The task is to determine the thickness of a film with (11-20) faces at which the minimum direct gap of ZnCd3Se4 (P3m1) reaches 1.823 eV, within 0.050 eV. This is addressed by calculations with LDA in CP2K. Structural relaxation was carried out in advance with PBEsol, not with the method used for the values reported here. Calculations are available only at the following settings: 4.2, 6.3, 8.4 and 10.5 Å.

The starting point is 4.2 Å. The result there is 2.296 eV. The opening run was placed at the end of the range and returned a value above the target. This leaves candidate settings on one side only. The run at 8.4 Å follows and yields 1.604 eV.

The target lies between the results at 4.2 Å and 8.4 Å, so the next run is made at 6.3 Å, between the two. It gives 1.807 eV. This is within the tolerance of the target, and the search ends.